Which of 8 crystals of space group P4/nmm has a degree of spin polarisation near the Fermi level of 32.55 %, to within 2.00 %? To answer this, the degree of spin polarisation near the Fermi level is calculated for individual candidates in turn, using PBEsol in FLEUR MaX-R8.1. Structural relaxation was carried out in advance with PBE, not with the method used for the values reported here.

The mean atomic masses of the candidates are known beforehand and are tabulated below.

| candidate | mean atomic mass (u) |
|---|---|
| LaMnSbO | 82.9 |
| TaMnP | 89.0 |
| Fe2Sb | 77.8 |
| SrTiBePb2 | 111.8 |
| VMnP | 45.6 |
| CaMnBi2 | 128.2 |
| Fe2P | 47.6 |
| Fe2As | 62.2 |

Among crystals of space group P4/nmm, a higher mean atomic mass has in earlier results mostly gone with a lower degree of spin polarisation near the Fermi level. The choice of candidates is guided accordingly.

The initial candidate is Fe2P, which gives 57.50 %. The result lies above the target, so Fe2Sb is taken next because of its higher mean atomic mass of 77.8 u. It gives 31.77 %. This is the crystal in question, and no further candidates are examined.